### Reaching a target volume per atom for AlP (zinc blende) by adjusting the biaxial strain in the (110) plane

Which biaxial strain in the (110) plane gives AlP (zinc blende) a volume per atom of 20.1 Å³? We accept any result within 0.1 Å³. To find out, we run PBE calculations in VASP. Only the following settings can be chosen for a run: -3, -2, -1 and 0 %.

First we try -2 %. We obtain 20.3 Å³.

The current value is too high. Here the physics helps, since stretching a crystal usually gives it more volume. The next setting is therefore -3 %. It gives 20.0 Å³. This is within the tolerance. So the search stops here.